Using LDA in VASP, we look for the pressure at which ScAlP2 (P3m1) reaches an electronic permittivity of 9.214, allowing 0.005 either way. We relaxed the structures with PBE first and then ran the calculations on them. Runs can only be done at the following settings: 0, 1, 2 and 4 GPa.

We start at 0 GPa and get 9.197. With the first run at one end of the range and its value too low, the remaining choices all lie on one side. Running 2 GPa gives 9.241.

A straight line through the last two runs reaches the target at about 0.8 GPa. The nearest available setting is 1 GPa, which gives 9.216. That lands within the tolerance, so we are done after three runs.